The task: find the biaxial strain in the (0001) plane at which MgS (wurtzite) has a minimum direct gap of 3.301 eV, give or take 0.020 eV. Calculations with LDA, run in FLEUR MaX-R8.1, will answer it. These calculations start from structures that had already been relaxed with PBEsol. Keep in mind that runs can only be done at the following settings: -1.6, -0.8, 0, +0.8 and +1.6 %.

To begin, a run at +1.6 % yields 2.994 eV. The first run already used a setting at the end of the range, and its value came out too low. That leaves only the settings on one side of it, so the next run uses +0.8 %. It gives 3.095 eV. Next, we draw a straight line through the last two points. It meets the target near −0.83 %, so we run at −0.8 %, the closest setting, and get 3.293 eV. That is within the tolerance of the target, so the search is finished.

The table below lists every run described above, in the order in which it was made.

```
strain (%),minimum direct gap (eV)
1.6,2.994
0.8,3.095
-0.8,3.293
```